We want the pressure that brings the volume per atom of Hf2TiO6 (I4/mmm) to 10.11 Å³, with a tolerance of 0.03 Å³. To find it, we run calculations with MACE-MPA-0 in MACE at several settings. Only the settings 0, 4, 8 and 16 GPa are open to us, so we work with these.

We start at 4 GPa. The result is 10.25 Å³. So far the result is too high. Here it helps that pressure lowers the volume per atom. Following that, we move to 16 GPa, which gives 9.83 Å³. Using a linear estimate through the last two points gives about 8.0 GPa. The nearest setting is 8 GPa, and there the value is 10.10 Å³. That is close enough to the target of 10.11 Å³, and we can stop.